Which of 8 crystals of space group Cm that contain phosphorus has a band gap of 1.357 eV, within 0.050 eV? We calculate the band gap with WC in SIESTA 5.4.2, one candidate at a time. The crystal structures had been relaxed beforehand with r2SCAN. Here is the mean atomic mass of each candidate, known before the search begins.

| candidate | mean atomic mass (u) |
|---|---|
| In3SbAsP | 95 |
| TaNb3P4 | 73 |
| Al3GaIn2As3P3 | 58 |
| AlGa2P3 | 43 |
| TaNbAsP | 95 |
| AlGaIn2P4 | 56 |
| AlGa2InP4 | 51 |
| Al2Ga3InP6 | 47 |

Earlier results show that, for crystals of space group Cm that contain phosphorus, the band gap is mostly smaller where the mean atomic mass is higher. This is the rule we use to pick candidates. First up is In3SbAsP. Its band gap is 0.000 eV. That is too low, so next we take a crystal with a lower mean atomic mass: AlGa2InP4, whose mean atomic mass is 51 u. It gives 1.098 eV. The result is below the target. We therefore move to a lower mean atomic mass and try AlGa2P3 (43 u), which gives 1.405 eV. This is the crystal we were looking for.